## Finding the pressure at which CuAg5As2S8 (C2) reaches a wanted density

This search targets a density of 4.85 g/cm³ (within 0.01 g/cm³) for CuAg5As2S8 (C2), varying the pressure. All runs use r2SCAN in VASP. Runs can be performed at 0, 0.5, 1, 1.5 and 2 GPa, but not at any intermediate setting.

Our first run is at 0 GPa and gives 4.82 g/cm³. So far the value is too low. We know that pressure raises the density, so the search continues with 0.5 GPa and obtains 4.85 g/cm³. The result falls within the tolerance, and no further runs are needed.